Using r2SCAN in VASP, we determined the pressure required for the Debye temperature of SiGe (zinc blende) to equal 480 K within 1 K. Runs are available at 0, 1.5, 3, 4.5 and 6 GPa and at no other settings.

The first run was performed at 4.5 GPa and gave 488 K. With the value too high and only one run available, the direction was uncertain, so a second calculation was carried out at 3 GPa. It gave 486 K. The last two results, joined by a straight line, point to about -1.5 GPa. A calculation at the nearest available setting, 0 GPa, gave 480 K. The result is within the tolerance, and no further runs were needed. In total the search took three runs.

All of the runs discussed so far are collected in the following table, in the sequence in which they were performed.

```json
[
  {"pressure (GPa)": 4.5, "elastic Debye temperature (K)": 488},
  {"pressure (GPa)": 3, "elastic Debye temperature (K)": 486},
  {"pressure (GPa)": 0, "elastic Debye temperature (K)": 480}
]
```